**Finding the pressure that gives Mo (bcc) a chosen volume per atom**

This search looks for the pressure that gives Mo (bcc) a volume per atom of 15.58 Å³. The tolerance is 0.03 Å³. Each run uses CHGNet 0.3.0 in the chgnet package. The search is limited to 0, 3, 6, 9 and 12 GPa. Runs cannot be made at any other setting.

The search starts at 0 GPa. The result is 15.91 Å³. The value so far is too high. It is known that pressure lowers the volume per atom. The next setting is therefore 3 GPa. It gives 15.74 Å³. The last two runs define a straight line. It meets the target near 5.8 GPa. The run is made at 6 GPa, the nearest setting, and gives 15.58 Å³. This is within the tolerance. The search ends.